The maximum zone-centre phonon frequency without LO shift of 13 crystals of two elements is computed candidate by candidate at the PET-MAD-S 1.6 level in UPET until a value of 107 cm⁻¹ within 20 cm⁻¹ is obtained. The following table lists the candidates together with their mean nearest-neighbour distance, taken from earlier calculations.

```
candidate    structure  mean nearest-neighbour distance (Å)
V2H               C222                               1.7736
ZrV9             P-6m2                               2.6887
GeTe               R3m                               2.8266
HgSe       zinc blende                               2.6854
Sn4Pb            I-4m2                               2.8696
OsP2              Pnnm                               2.2765
TaC            WC type                               2.2700
TaAg2           P6_422                               2.8030
NbW3              Cmmm                               2.7422
MgB2            P6/mmm                               2.0026
Lu2O3             Ia-3                               2.1868
ThPd              Pnma                               2.9850
Th2Ge           I4/mcm                               3.1019
```

Among crystals of two elements, a lower maximum zone-centre phonon frequency without LO shift has mostly been found together with a larger mean nearest-neighbour distance in earlier work. The selection is guided accordingly. A value of 432 cm⁻¹ is obtained for TaC, the first candidate. Since this result is too high, a crystal with a larger mean nearest-neighbour distance is selected next: HgSe, with 2.6854 Å, which gives 111 cm⁻¹. The target of 107 cm⁻¹ is thus met by this crystal, and no further candidates were examined.